Calculations with PBEsol in GPAW are used to find the biaxial strain in the (100) plane at which the band gap of NaLi3H4 (Pmmm) is 3.083 eV, within 0.009 eV. Only the settings -1.5, -0.75, 0, +0.75 and +1.5 % are accessible to the calculations.

The search begins at +1.5 %, where the value is 3.034 eV.

The search began at an extreme of the available settings. The value obtained there was too low, which leaves only settings on one side. Of these, +0.75 % is taken next and gives 3.079 eV.

With this result inside the tolerance, the search ends.